## Determination of the share of Cd replaced by Zn at which Cd5Se2S3 (Cm) attains a target formation energy

It was to be determined at which share of Cd replaced by Zn the formation energy of Cd5Se2S3 (Cm) comes to -0.733 eV/atom within 0.007 eV/atom. Calculations were performed with UPET at the PET-OMat-S level. For this search, computations are limited to the settings 0, 40, 60, 80 and 100 %.

The first run, at 40 %, gave -0.678 eV/atom. With the value above the target and only one run available, a second point was required. At 0 %, -0.634 eV/atom was obtained.

The last step went in the wrong direction. The next run was therefore made on the other side, at 60 %, and gave -0.706 eV/atom. Drawing a straight line through the last two points yields about 83 % for the target. The next run was therefore performed at 80 %, giving -0.734 eV/atom. The tolerance is met, and the search is concluded with four runs in total.